This search asks which strain along the line at right angles to a shortest lattice vector under uniaxial stress gives ZrHfBr2N2 (single layer) a film height of 6.367 Å, within 0.004 Å. The calculations are done with LDA in VASP. Runs can be done at 0, +1.5, +3 and +6 %, but not at any setting in between or beyond.

At 0 %, the first result is 6.457 Å. The value from the first run, taken at one end of the settings, is too high. Settings on one side are all that is left to try. Next comes +3 %, giving 6.411 Å.

A linear estimate from the last two runs points to about +5.9 %. We use +6 %, the nearest setting we can run, and obtain 6.368 Å. That meets the target of 6.367 Å. The search is complete after three runs.